# Finding the share of In replaced by Al that gives InN (wurtzite) the wanted band gap

The aim is to locate the share of In replaced by Al for which InN (wurtzite) has a band gap of 0.448 eV, accurate to 0.200 eV, and CP2K calculations at the PBE level serve this purpose. The geometries entering these calculations stem from an earlier relaxation with PBEsol. Calculations are available only at 0, 25, 50, 75 and 100 %, so the answer has to be drawn from these settings.

A calculation at 0 % provides the starting value of 0.000 eV. A value that is too low at the very end of the range leaves only the settings on one side to be tried, and the search accordingly moved to 50 %, where the result was 1.304 eV.

A straight line through the last two runs reaches the target at about 17 %, and the nearest available setting, 25 %, gives 0.456 eV. This value is within the tolerance of the target, so no further runs were needed, and the search was complete after three runs.